Films with (0001) faces: search for a prescribed ionisation energy

Calculations with r2SCAN in VASP 6.6.1 are carried out on 12 films with (0001) faces, one at a time, to find one with an ionisation energy of 6.9 eV, within 0.2 eV. The atomic positions and cell parameters were fixed at the result of a preceding relaxation with PBEsol. Values of the band gap from earlier calculations are available for each candidate and are shown in the table below.

| candidate | crystal structure | film | band gap (eV) |
|---|---|---|---|
| MgGeO3(0001) | R-3 | 4.6 Å | 3.975 |
| Ba9GaIn2N9(0001) | – | 8 Å, In at the surface | 0.907 |
| Rh2O3(0001) | R-3c | 9.2 Å | 0.716 |
| SiO2(0001) | P3_121 | 5.5 Å | 4.123 |
| Al3InO6(0001) | – | 9 Å, In at the surface | 2.518 |
| Na3Sb(0001) | P6_3/mmc | 9.5 Å | 1.070 |
| Te(0001) | P3_221 | 11.9 Å | 0.349 |
| La2O3(0001) | P-3m1 | 6.0 Å | 4.462 |
| GdCl3(0001) | P6_3/m | 8.1 Å | 4.048 |
| Al2O3(0001) | – | 9 Å, Al at the surface | 5.686 |
| SnO2(0001) | P3_121 | 8.3 Å | 2.239 |
| Ba9Al2GaN9(0001) | – | 8 Å, Al at the surface | 0.906 |

In earlier results for films with (0001) faces, those with a larger band gap have mostly shown a higher ionisation energy. The search makes use of this relation when selecting candidates. The search begins with Na3Sb(0001). Its ionisation energy is calculated to be 2.9 eV. Since the result falls short of the target, the next candidate should have a larger band gap. La2O3(0001), at 4.462 eV, is selected and yields 5.8 eV. The value lies below the target. The search therefore moves to Al2O3(0001), whose band gap of 5.686 eV is larger, and obtains 7.0 eV. With this result the search is complete after three runs. The crystal matches 6.9 eV within the tolerance.